Lattice parameter c of Zr4HfO10 (R-3m) as a function of pressure

We look for the pressure at which Zr4HfO10 (R-3m) has a lattice parameter c of 43.289 Å. A deviation of up to 0.040 Å is accepted. Each run is a PBEsol calculation with the unnamed code. Only the settings 0, 4, 8 and 12 GPa are available for runs.

Starting point: 8 GPa. This gives 43.396 Å.

So far the result is too high. From physics, pressure usually shortens the lattice parameters. The next setting is chosen on the side this points to. 12 GPa gives 43.202 Å.

8 GPa and 12 GPa are neighbours among the available settings. Their results bracket the target of 43.289 Å. Neither result is close enough. The better of the two is 12 GPa, which gives 43.202 Å. On a straight line between them, the target would sit at about 10.2 GPa.